Films with (10-10) faces screened for a given surface energy

Among 14 films with (10-10) faces, we looked for a crystal with a surface energy of 0.53 J/m², within 0.10 J/m². Each candidate was calculated separately with PBE in the unnamed code. The mean nearest-neighbour distance of each candidate was already known from earlier calculations and is listed below.

```
candidate	crystal structure	film	mean nearest-neighbour distance (Å)
TiS(10-10)	NiAs type	8.5 Å	2.40
TiAgGe(10-10)	P-62m	11.7 Å	2.61
MgTe(10-10)	NiAs type	14.7 Å	2.95
CuPd3Sn4(10-10)	P-3m1	10.7 Å	2.71
AlNi(10-10)	R-3m	3.9 Å	2.40
ZnS(10-10)	P6_3mc	10.0 Å	2.28
GaCuO2(10-10)	P6_3/mmc	13.1 Å	1.90
MgCdO2(10-10)	R-3m	5.4 Å	2.00
Cd6TeSe2S3(10-10)	P31m	6.5 Å	2.55
ZrTi2C3(10-10)	P-3m1	11.0 Å	2.11
Ga6Sb3AsP2(10-10)	P31m	18.7 Å	2.47
Mg2CdO3(10-10)	P-3m1	8.1 Å	2.01
Ti3CN2(10-10)	P-3m1	5.2 Å	1.93
Mg6Te2SeS3(10-10)	P31m	19.2 Å	2.51
```

The choice of the next candidate followed earlier results for films with (10-10) faces, in which a larger mean nearest-neighbour distance was mostly accompanied by a lower surface energy.

1. The first candidate was MgCdO2(10-10), whose surface energy came out at 1.34 J/m².
2. That was too high, so a crystal with a larger mean nearest-neighbour distance came next: ZnS(10-10), whose mean nearest-neighbour distance was 2.28 Å. It gave 0.50 J/m².

With this result close enough to 0.53 J/m², the search among the crystals was complete.